## The density of Si3Sn (P3m1) as a function of biaxial strain in the (0001) plane: locating a target value

Aim of this experiment: find the biaxial strain in the (0001) plane that brings the density of Si3Sn (P3m1) to 3.478 g/cm³ (tolerance 0.010 g/cm³). Method: r2SCAN, as implemented in VASP. Keep in mind that calculations are possible at -2, -1, 0, +1 and +2 % and at no other settings.

We begin with 0 %, which yields 3.592 g/cm³. Known from physics: stretching a crystal usually lowers its density. With the current value too high, the search moves to +1 % and obtains 3.531 g/cm³. A straight line through the two latest points gives about +1.9 %. We run the nearest available setting, +2 %, and get 3.472 g/cm³. The result is within the tolerance, which completes the search. In total we made three runs.